Which of 10 films with (10-10) faces has a surface energy of 2.280 J/m², within 0.100 J/m²? To answer this, the surface energy is calculated with MACE-MPA-0 in MACE for one candidate after another. Earlier calculations give the mean nearest-neighbour distance of each candidate, as listed below.

```
candidate      crystal structure    film  mean nearest-neighbour distance (Å)
In3Ni2(10-10)              P-3m1  11.5 Å                                2.617
ZrTaC2(10-10)               R-3m   5.6 Å                                2.095
AuSn(10-10)            NiAs type  15.3 Å                                2.840
LiC6(10-10)               P6/mmm  11.2 Å                                1.511
AlInO3(10-10)           P6_3/mmc   8.5 Å                                1.922
Cr2N(10-10)                P-31m   4.1 Å                                1.872
InAs(10-10)             wurtzite  11.3 Å                                2.646
HfCr2(10-10)            P6_3/mmc   4.3 Å                                2.463
Ti2NCl(10-10)              P-3m1   7.9 Å                                2.179
Co2Pd(10-10)           CdI2 type   6.8 Å                                2.427
```

For films with (10-10) faces, earlier results indicate that the surface energy is mostly lower where the mean nearest-neighbour distance is larger. The choice of candidates follows this trend. First, In3Ni2(10-10) is calculated, giving 1.046 J/m². This is too low, so the next candidate has a smaller mean nearest-neighbour distance: Ti2NCl(10-10), whose mean nearest-neighbour distance is 2.179 Å. It gives 0.839 J/m². The result for Ti2NCl(10-10) moved away from the target, against the rule of thumb, so the mean nearest-neighbour distance does not settle the matter on its own. The search continues. Since the value is too low, the next choice is LiC6(10-10), with a smaller mean nearest-neighbour distance of 1.511 Å. The result is 3.660 J/m². A straight line through the last two results puts the target at a mean nearest-neighbour distance of about 1.838 Å. Of the candidates left, Cr2N(10-10) comes nearest, at 1.872 Å, and it gives 2.298 J/m². With this result, the search for a crystal near 2.280 J/m² is complete.